The question is which of 12 crystals of space group Pmmm has a formation energy of -2.862 eV/atom, within 0.100 eV/atom. We calculate the formation energy one candidate at a time with PBEsol in VASP. Earlier calculations give the following mean nearest-neighbour distance for each candidate.

\begin{tabular}{lr}
\hline
candidate & mean nearest-neighbour distance (Å) \\
\hline
Ta3VSi4 & 2.558 \\
NbWMo2Ge8 & 2.685 \\
ZrGeO4 & 1.970 \\
GaIn3P4 & 2.701 \\
TaCoNiIr & 2.603 \\
LiLaVAs2 & 2.664 \\
HfSn3Se8 & 2.770 \\
SrCaZrMnO6 & 2.079 \\
Ta2AlCu & 2.749 \\
Ti2CdPb & 2.933 \\
FePt2Mo & 2.654 \\
Ti7TaSi8 & 2.601 \\
\hline
\end{tabular}

Earlier work on crystals of space group Pmmm gives a useful rule of thumb: larger mean nearest-neighbour distance, mostly higher formation energy. That is what steers the next pick.

For the first candidate, LiLaVAs2, the formation energy is -0.697 eV/atom.

Too high. Next is SrCaZrMnO6, whose mean nearest-neighbour distance is smaller at 2.079 Å, and it gives -2.822 eV/atom.

That matches the target of -2.862 eV/atom, and the search ends with this crystal.